**Locating a crystal of required minimum direct gap among crystals of three elements**

The task is to find, among 10 crystals of three elements, one with a minimum direct gap of 3.040 eV ± 0.200 eV. The candidates are calculated one after another with HSE06 in VASP. All calculations used structures previously relaxed with PBEsol. Known mean atomic masses of the candidates:

```
candidate  structure  mean atomic mass (u)
HfGe5N8         R-3m                  46.7
Li6SeS2       I4/mmm                  20.5
Pb3TeSe2      I4/mmm                 151.2
MgZn3Te4       P-43m                  91.4
Ca2OsH6        Fm-3m                  30.7
LaYO3           P3m1                  55.2
ScTaO4         I-4m2                  48.3
CdHg2Se3        P3m1                 125.1
GaIn4Sb5         I-4                 113.8
ZrTiO4          Cmmm                  33.8
```

For crystals of three elements, earlier results suggest that a higher mean atomic mass usually comes with a smaller minimum direct gap, so the choice follows that trend.

First, CdHg2Se3 is calculated, with a minimum direct gap of 0.323 eV. The last value is too low. Choosing a lower mean atomic mass leads to LaYO3, with a mean atomic mass of 55.2 u, which gives 6.010 eV. Linear estimate from the last two results: the target should lie at a mean atomic mass near 91.7 u. The closest remaining candidate is MgZn3Te4, with 91.4 u. Its result is 2.299 eV. The search ends here without a result. According to the results so far and the rule that guided the search, the mean atomic mass of the wanted crystal should lie in the interval from 55.2 u to 91.4 u. No untried candidate has a mean atomic mass in that interval. The closest value, 2.299 eV, belongs to MgZn3Te4.